# Matching a target band gap within a set of crystals of four elements

Among 16 crystals of four elements, we look for one with a band gap of 2.33 eV, within 0.10 eV, calculating the band gap with r2SCAN+rVV10 in the unnamed code for one candidate at a time.

We start from the formation energy values of the candidates, which earlier calculations have already provided.

```
candidate           formation energy (eV/atom)
SrMnTeO6 (P312)                         −2.109
PtRu3Si3Ge (Pm)                         −0.563
V3RuCN3 (P3m1)                          −0.767
Hg4Te2SeS (P4/mmm)                      −0.064
Ge2TeSe2S (P3m1)                        −0.122
Si3GeSnC3 (P3m1)                         0.348
Ba2TaAsO6 (Fm-3m)                       −2.752
LaYI2O2 (Imma)                          −3.205
Sr2NbPbO6 (P4/mmm)                      −2.543
AlGa2InO6 (R3)                          −2.351
GeBiSbS4 (R3m)                          −0.324
Ge2BiSbTe5 (R3m)                        −0.112
MnCd2Re5Ge4 (Cmmm)                       0.322
NbPb2BiO6 (Amm2)                        −1.820
MgZnSn2O4 (P4mm)                        −1.662
GeBiSbTe4 (R3m)                         −0.139
```

Among crystals of four elements, a higher formation energy has mostly gone together with a smaller band gap in earlier results. This trend guides which candidate we try next.

The first candidate is GeBiSbTe4, with a band gap of 0.38 eV. Being below the target, this calls for a candidate with a lower formation energy. NbPb2BiO6, at −1.820 eV/atom, gives 1.85 eV. A linear estimate from the two latest results points to a formation energy around −2.369 eV/atom, and AlGa2InO6 (−2.351 eV/atom) is the nearest candidate still left. It gives 3.47 eV. The last two results, joined by a straight line, suggest a formation energy of about −1.977 eV/atom. Among the remaining crystals, SrMnTeO6 with −2.109 eV/atom is closest. Its result is 2.29 eV. This is close enough to 2.33 eV to satisfy the tolerance, and we take this crystal as the result.